Among 10 crystals with the cubic perovskite structure, a crystal with an effective hole mass of 0.698 mₑ (tolerance 0.030 mₑ) is sought. Candidates are calculated one after the other with TPSS using VASP 6.6.1.

Values of the band gap are available for all candidates from earlier calculations. They are set out in the following table.

```
candidate  band gap (eV)
RbGeI3             0.612
NaGeI3             0.468
LuYO3              1.045
TlGeI3             0.457
YAlO3              2.918
YBO3               2.957
KPbF3              3.132
HfSnO3             1.756
KGeI3              0.563
PbTiO3             1.640
```

In earlier results for crystals with the cubic perovskite structure, the band gap and the effective hole mass mostly rise together: a larger band gap is accompanied by a larger effective hole mass. The choice of candidates follows this trend. The first candidate is NaGeI3, and its effective hole mass comes out as 0.044 mₑ. The value falls short of the target. Next, YBO3 is chosen for its larger band gap (2.957 eV), and 0.704 mₑ is obtained. This crystal is accordingly taken as the one that was looked for, and no further crystals are examined.